The aim is the pressure at which GeBi2Te4 (R-3m) has a lattice parameter a of 4.410 Å (tolerance 0.010 Å). Runs were done with rVV10 in the unnamed code. The setting can only take the values 0, 2, 4 and 8 GPa.

The initial calculation at 2 GPa gives 4.373 Å. The value so far is too low. Since pressure usually shortens the lattice parameters, the next setting to try is 0 GPa, which gives 4.434 Å. No setting hits the target. 0 GPa and 2 GPa are neighbours and bracket 4.410 Å, but neither result is within the tolerance. The closest is 0 GPa, at 4.434 Å. Linear interpolation between the two puts the target at about 0.8 GPa.